For AlGaSbAs (Pmm2), the maximum zone-centre phonon frequency without LO shift depends on the biaxial strain in the (001) plane. Runs with SevenNet-0+D3(BJ) in SevenNet are used to find where it equals 314.6 cm⁻¹, within 0.6 cm⁻¹. Calculations can be run only at the settings -3, -2, -1 and 0 %.

At 0 %, the calculation yields 312.9 cm⁻¹.

With the first run at the edge of the range and its value too low, one side of the range is closed. The next run is at -1 %. Its value is 316.1 cm⁻¹. The settings -1 % and 0 % are neighbours in the list of those available. The target of 314.6 cm⁻¹ lies between their results. Neither result falls within the tolerance. The closer of the two is -1 %, with 316.1 cm⁻¹. A straight line between the two results reaches the target at about -0.5 %.